Search among 9 crystals that contain hafnium for a mean nearest-neighbour distance of 1.986 Å, within 0.030 Å. Each mean nearest-neighbour distance is calculated separately, with PET-OMat-S in UPET 0.3.1.

Candidates and their known mean atomic mass:

```
candidate,mean atomic mass (u)
Hf2SiC3 (Cm),70.18
Hf2WGeO8 (Pmm2),61.79
Zr3Hf2In (P-6m2),124.25
HfVW (Imma),137.76
KScHf2O6 (Amm2),53.70
HfTi2MoO8 (P2),41.51
Hf2PN (R-3m),100.49
Zr2HfVO8 (Pmm2),44.99
MgHf4ZnI2N6 (I4/mmm),81.53
```

In crystals that contain hafnium, the mean nearest-neighbour distance is mostly larger where the mean atomic mass is higher. Earlier results show this, and we use it to choose. The search begins with Zr3Hf2In, whose mean nearest-neighbour distance is 3.138 Å. The result is above the target. So the next pick is HfTi2MoO8, with a lower mean atomic mass of 41.51 u. It gives 1.965 Å. The tolerance is met, so this is the crystal we wanted.